## Minimum direct gap of Al2SbP (R3m) as a function of pressure

The question addressed is at which pressure the minimum direct gap of Al2SbP (R3m) comes to 0.428 eV, within 0.010 eV. It is answered with LDA calculations in FLEUR MaX-R8.1. The calculations were performed on structures relaxed in advance with r2SCAN. Calculations can be carried out at 0, 2, 4, 6 and 8 GPa and at no other settings.

The search is started at 0 GPa, where 0.346 eV is obtained. The first run was made at one end of the available settings, and its value was too low. Only settings on one side remain, so 2 GPa was run next. It gave 0.422 eV. The target of 0.428 eV is thereby met within the tolerance. No further runs are needed.